We want to know the biaxial strain in the (001) plane for which the volume per atom of Zr2NbO6 (Immm) comes to 10.66 Å³ within 0.01 Å³. Calculations with PBE, carried out in CP2K 2026.2, will tell us. You are limited to the settings -2.4, -1.6, -0.8 and 0 %, and no runs can be made at values in between.

As a starting point we take 0 %, and the result is 10.93 Å³.

Since the value is too high and stretching a crystal usually gives it more volume, there is no need to test settings on the other side. The next run, at −0.8 %, produces 10.84 Å³.

A straight line through the last two runs reaches the target at about −2.40 %. The nearest available setting is −2.4 %, and it gives 10.66 Å³.

This meets the target of 10.66 Å³ within the tolerance, and the search is complete.

The following table gathers the runs just described, keeping the order in which they were done.

| strain (%) | volume per atom (Å³) |
|---|---|
| 0 | 10.93 |
| −0.8 | 10.84 |
| −2.4 | 10.66 |